I am looking for the shear strain between [100] and [010] at which the mean nearest-neighbour distance of ZrHfN2 (C2/m) comes to 2.247 Å (within 0.001 Å), using PET-OMat-S in UPET. For this question I am limited to the settings 0, +1.2, +2.4 and +3.6 %, and I cannot place runs between them.

My first calculation was at +2.4 %. The result is 2.258 Å. The result lies above the target. To find out which way to go, I added a run at +3.6 %, with a result of 2.247 Å. The run at +3.6 % gives 2.247 Å, which meets the target. I needed two runs.